Search of crystals of space group Pm for a wanted minimum direct gap

A crystal with a minimum direct gap of 2.438 eV, within 0.070 eV, was sought among 9 crystals of space group Pm. The minimum direct gap was calculated for one candidate after another with r2SCAN in the unnamed plane-wave code. For each candidate the formation energy was known beforehand from earlier calculations, as shown in the following table.

| candidate | formation energy (eV/atom) |
|---|---|
| WSnO5 | -1.9426 |
| Zr2As3S12N | -0.4446 |
| Ga3SbAs2 | -0.3533 |
| HfTi3O8 | -3.3357 |
| Ta2NbPO10 | -2.6159 |
| Si7PbC8 | -0.0309 |
| Si7Ge | 0.0173 |
| Ta2NbVO10 | -2.8568 |
| Al2GaInN4 | -0.9297 |

Among crystals of space group Pm, earlier results indicate that the minimum direct gap is mostly smaller where the formation energy is higher. This served as a guide in the search. First, Al2GaInN4 was calculated, with a result of 2.115 eV. Too low a result was obtained, and the next candidate, WSnO5, was picked for its lower formation energy of -1.9426 eV/atom. Its result is 1.518 eV. For WSnO5, the result went the wrong way, which shows that the formation energy does not decide everything. The search was continued from there. To bring the result up, HfTi3O8 was taken next, as its formation energy of -3.3357 eV/atom is lower. It gave 3.624 eV. A linear estimate from the last two results places the target at a formation energy of about -2.5512 eV/atom. The nearest remaining candidate is Ta2NbPO10, at -2.6159 eV/atom, which gave 2.393 eV. The target of 2.438 eV is met within the tolerance, so this crystal is the one that was sought.